Crystals of space group P4/mmm: selection of a crystal with a given density

This search concerns 8 crystals of space group P4/mmm, of which one with a density within 0.10 g/cm³ of 3.35 g/cm³ is to be found. Each candidate is evaluated separately in SIESTA with PBE. The mean atomic mass of each candidate is already known and is listed below.

\begin{tabular}{lr}
\hline
candidate & mean atomic mass (u) \\
\hline
CaOsSeO2 & 68.3 \\
Al2CuRh & 55.1 \\
Li2MgSn & 39.2 \\
Co9Ni2Pt & 70.2 \\
Sr2HfSnO6 & 56.8 \\
BaPdO2 & 68.9 \\
NiRuGe2 & 76.3 \\
MnFeNi5Pd & 63.8 \\
\hline
\end{tabular}

The choice of candidates is guided by earlier results for crystals of space group P4/mmm, in which a higher mean atomic mass mostly goes with a higher density.

1. Sr2HfSnO6 was calculated first and yielded 6.66 g/cm³.
2. To bring the value down, the search moved to a lower mean atomic mass: Li2MgSn, with 39.2 u, gave 3.33 g/cm³.

The target of 3.35 g/cm³ is thereby met within the tolerance, and this crystal is identified as the one sought.